### ZrHfNbN3 (P-3m1): adjusting biaxial strain in the (0001) plane to reach a set density

We looked for the biaxial strain in the (0001) plane at which ZrHfNbN3 (P-3m1) has a density of 10.14 g/cm³, to within 0.03 g/cm³, using PBEsol in VASP 6.6.1. Calculations could be set up at -3, -1.5, 0, +1.5 and +3 % and at no other settings.

The first run, at 0 %, gave 10.01 g/cm³. Because stretching a crystal usually lowers its density and the last result was too low, the next setting followed directly: −1.5 %. Its run gave 10.16 g/cm³. This was within the tolerance, so the search ended after two runs.